A search among crystals that contain lanthanum for a chosen formation energy

Goal: a formation energy of −2.1049 eV/atom, to within 0.0700 eV/atom. The candidates are 9 crystals that contain lanthanum. r2SCAN calculations in VASP are run for one at a time.

The mean nearest-neighbour distance of every candidate is known from earlier calculations. Here they are.

| candidate | structure | mean nearest-neighbour distance (Å) |
|---|---|---|
| La2Al3BiO9 | P-3m1 | 2.0410 |
| LaTe | wurtzite | 3.1015 |
| LiLaSb2O7 | I-4m2 | 2.0304 |
| LaNbSe4 | C2/c | 2.5963 |
| La2TiRuO6 | P4/mmm | 2.1023 |
| LaYCu2Te2O2 | P4mm | 2.4750 |
| La3Co2 | R-3 | 2.6618 |
| LaYH2O4 | Pm | 1.6419 |
| La3ZnO4 | P-43m | 2.4040 |

The choice is guided by earlier results. In crystals that contain lanthanum, a larger mean nearest-neighbour distance mostly comes with a higher formation energy. We start with LaYH2O4. The result is −2.8520 eV/atom. This falls short. A larger mean nearest-neighbour distance should help, so LiLaSb2O7 is tried. Its mean nearest-neighbour distance is 2.0304 Å, its result −2.1406 eV/atom. The result matches −2.1049 eV/atom within the tolerance. The search among the crystals stops here.